Choice of strain along [001] under uniaxial stress for a target band gap in GaAlP2 (P-4m2)

We look for the strain along [001] under uniaxial stress at which GaAlP2 (P-4m2) has a band gap of 2.499 eV, within 0.007 eV. The runs use GLLB-SC in GPAW. The geometries come from an earlier relaxation with PBEsol. Runs can be carried out at -0.75, 0, +0.75 and +1.5 % and at no other setting.

At +0.75 %, the first run yields 2.556 eV. Since the value exceeds the target and one run gives no direction, the next run is at -0.75 %. The result is 2.635 eV.

A straight line through the last two runs reaches the target at about +1.83 %. The nearest available setting is +1.5 %, which gives 2.497 eV. The result lies within the tolerance, and the search stops here, after three runs.